The lattice parameter c of Fe2NiRu (P4/mmm) is to be brought to 5.44 Å, within 0.01 Å. The required pressure is found by runs with MACE-MPA-0, done in MACE. Calculations can be carried out at 0, 5, 10, 15 and 20 GPa, and at no other settings.

The first run is made at 0 GPa. It gives 5.49 Å. 10 GPa is chosen next. The reason is that the current value is too high and pressure usually shortens the lattice parameters. The run at 10 GPa gives 5.40 Å.

A straight line through the last two results points to about 5.6 GPa. The closest available setting, 5 GPa, gives 5.44 Å. This lies within the tolerance of the target. The search is finished after three runs.

All runs described above are listed below in the order in which they were made.

```
pressure (GPa)  c (Å)
0                5.49
10               5.40
5                5.44
```